Among 10 point defects in crystals that contain rhenium, the aim is to find one with a change in volume per atom of 2.087 %, within 0.100 %, calculating one candidate at a time with PBE+D3(BJ) in VASP 6.6.1. The table below lists the distance to the site's neighbours of each candidate, taken from earlier calculations.

```
candidate   crystal structure                      defect  mean distance to neighbours (Å)
ReMo3Se3S5                 Pm   P-doped, cell of 24 atoms                             2.43
ReMo3Se8                 Pmm2  In-doped, cell of 24 atoms                             2.68
Re2SeS3                    Pm  Bi-doped, cell of 24 atoms                             2.87
TaReMo2S8                Imm2                    6.25% Sb                             2.77
ReMo3S8                  Pmm2  Sc-doped, cell of 24 atoms                             2.47
NbReTeS3                 P3m1   P-doped, cell of 24 atoms                             2.41
ReW2MoS8                 Pmm2  Nb-doped, cell of 24 atoms                             2.44
ReSnSeS3                 P3m1  Ta-doped, cell of 24 atoms                             2.51
ReMoSn2S8                Pmm2  Zr-doped, cell of 24 atoms                             2.58
ReMo2S6                    Cm                     16.7% P                             2.43
```

The choice of the next candidate draws on earlier results for point defects in crystals that contain rhenium: there, a larger distance to the site's neighbours mostly accompanies a larger change in volume per atom.

1. With Nb-doped ReW2MoS8 as the first candidate, the result is 0.741 %.
2. The result is too low, so the next candidate should have a larger distance to the site's neighbours: Zr-doped ReMoSn2S8, at 2.58 Å, which gives −1.889 %.
3. The result for Zr-doped ReMoSn2S8 moved away from the target, against the rule of thumb, so distance to the site's neighbours is not all that counts. The search continues. With the value too low, Bi-doped Re2SeS3 follows, having a larger distance to the site's neighbours of 2.87 Å. It gives 2.095 %.

With this result inside the tolerance, the search among crystals ends after three runs.